### Setting the strain normal to the plane of In5As2P3 (R3m) by way of the biaxial strain in the (0001) plane

The target for In5As2P3 (R3m) is a strain normal to the plane of 0.665 %, within 0.100 %. The setting to find is the biaxial strain in the (0001) plane, and PET-OMat-S calculations in UPET are used for it. The available settings are -2.4, -1.2, +1.2 and +2.4 %, and no others.

The search begins at +1.2 %, with a result of -0.611 %. The value so far is too low. Since a crystal that is stretched in a plane usually gets thinner across it, the next setting to try is -2.4 %. It gives 1.349 %. The last two runs, joined by a straight line, point to about -1.1 %. So the next run is at -1.2 %, the nearest setting available, and it gives 0.660 %. That matches 0.665 % within the tolerance, so no more runs are needed.